Adjusting pressure to reach a given density in ZrMoN2 (P-3m1)

This search finds the pressure for which ZrMoN2 (P-3m1) reaches a density of 8.291 g/cm³, with a tolerance of 0.010 g/cm³. Runs use PBEsol in VASP 6.6.1. Permitted settings for the runs are 0, 2.5, 5 and 7.5 GPa. Intermediate values are not available.

Run 1 is at 0 GPa: 8.229 g/cm³. The value is too low. Since pressure raises the density, the next run uses 2.5 GPa, which gives 8.298 g/cm³.

With this result inside the tolerance, the search ends. It took two runs. By interpolation, the setting for exactly 8.291 g/cm³ is about 2.25 GPa.